### Tuning the transverse strain of Pd3Pt5Si8 (Pm) by strain along [001] under uniaxial stress

Target: transverse strain of 0.79 % for Pd3Pt5Si8 (Pm), within 0.07 %. Setting to vary: strain along [001] under uniaxial stress. Calculations with PET-OMAD-S in UPET 0.3.1. We can compute at -2, -1, +1 and +2 % and at no other settings.

First run at +1 %: -0.38 %. Value too low at this point. A crystal that is stretched in one direction usually shrinks across it, so we try -2 % next. The run gives 0.75 %. That is within the tolerance. We stop here.